We want the volume per atom of La2MgIn9 (P-3m1) at 26.4 Å³, within 0.1 Å³, and need the biaxial strain in the (0001) plane that gets us there. Method: PET-OMat-S, program: UPET 0.3.1. The available settings are limited to -3, -1.5, 0, +1.5 and +3 %, and the answer must be sought among these.

Run 1 at +3 % gives 27.8 Å³. With the value too high and knowing that stretching a crystal usually gives it more volume, we step over to +1.5 %. That run gives 27.4 Å³.

The last step went the right way but not far enough, so we went on to −1.5 %. It gives 26.4 Å³. That matches 26.4 Å³ within the tolerance. Search finished.